The task is to find, among 9 crystals that contain phosphorus, a crystal whose maximum zone-centre phonon frequency without LO shift is 740 cm⁻¹ to within 20 cm⁻¹. The maximum zone-centre phonon frequency without LO shift is computed with GFN1-xTB in tblite, one crystal after another.

Earlier calculations give the volume per atom of each candidate, as listed in the table below.

| candidate | volume per atom (Å³) |
|---|---|
| In5AsP4 (I-4) | 26.857 |
| In4AsP3 (Cm) | 26.918 |
| B6PN5 (P-62m) | 9.861 |
| In5As2P3 (I-4m2) | 27.125 |
| In7As3P3N (Imm2) | 25.423 |
| Al7SbAs2P4 (Cm) | 21.818 |
| Ga2InP3 (P3m1) | 23.451 |
| GaIn3P4 (R3m) | 25.317 |
| Al4AsP3 (R3m) | 21.511 |

Earlier results for crystals that contain phosphorus show that those with a larger volume per atom mostly have a lower maximum zone-centre phonon frequency without LO shift. We use this to decide which candidate to try next. For In5As2P3, the first crystal we calculate, the maximum zone-centre phonon frequency without LO shift is 349 cm⁻¹. The result is below target, so Al4AsP3, with a smaller volume per atom of 21.511 Å³, is next. It gives 423 cm⁻¹. As the value falls short of the target, the next candidate is chosen with a smaller volume per atom. This is B6PN5 (9.861 Å³), which yields 1376 cm⁻¹. So the search finds nothing. Taken together, the results and the search rule say the volume per atom of the wanted crystal should lie between 9.861 Å³ and 21.511 Å³. When we check the candidates still left, none lies in that range. For the record, the best result was 423 cm⁻¹, for Al4AsP3.